Dependence of the volume per atom of BaZrO3 (cubic perovskite) on biaxial strain in the (001) plane

This experiment determines, with PET-MAD-S 1.6+D3(BJ) in UPET 0.3.1, the biaxial strain in the (001) plane at which BaZrO3 (cubic perovskite) has a volume per atom within 0.070 Å³ of 14.536 Å³. Only the settings -3, -1.5, 0, +1.5 and +3 % are available for the calculations.

Run 1, at 0 %, gives 14.716 Å³. At this stage the result is too high, and stretching a crystal usually gives it more volume. Setting -3 % is therefore run next. It gives 14.060 Å³. Estimate (straight line through the last two runs): about -0.8 %. Next run at -1.5 %, nearest available. Result: 14.380 Å³. At this point the search stops without success. The results for the adjacent settings -1.5 % and 0 % lie on either side of the target of 14.536 Å³, but neither is within the tolerance. Setting -1.5 % is the closer, with 14.380 Å³. Drawing a straight line between the two results gives about -0.8 % for the target.